The pressure at which Zr2Ni (I4/mcm) reaches a given product of resistivity and mean free path

We seek the pressure at which Zr2Ni (I4/mcm) has a product of resistivity and mean free path of 11.690 ×10⁻¹⁶ Ω m², to within 0.040 ×10⁻¹⁶ Ω m², and determine it with PBEsol calculations in the unnamed plane-wave code. For this question the available settings are 0, 1.5, 3 and 6 GPa, and the answer must be drawn from among them.

A first calculation at 6 GPa yields 10.827 ×10⁻¹⁶ Ω m². Because the opening run used a setting at the end of the range and fell short, every remaining candidate lies on a single side of it. We take 1.5 GPa next and obtain 11.435 ×10⁻¹⁶ Ω m².

Drawing a straight line through the last two results, we expect the target at about -0.4 GPa. The closest setting we can use is 0 GPa. It gives 11.690 ×10⁻¹⁶ Ω m². That is within the tolerance, and the search stops here.